### Adjusting thickness of a film with (11-20) faces to reach a target minimum direct gap in AgBr (wurtzite)

Calculations at the PBEsol level in VASP are used here to find at which thickness of a film with (11-20) faces the minimum direct gap of AgBr (wurtzite) equals 1.649 eV, within 0.040 eV. Runs are possible only at the following settings: 4.4, 8.7, 13.1 and 17.4 Å.

The search begins at 17.4 Å, which gives 1.312 eV. Too low at the extreme setting means the remaining settings are all on one side. The next run uses 13.1 Å and returns 1.462 eV. Not far enough yet. Continuing in the same direction to 8.7 Å gives 1.634 eV. With this result inside the tolerance, no further runs are needed.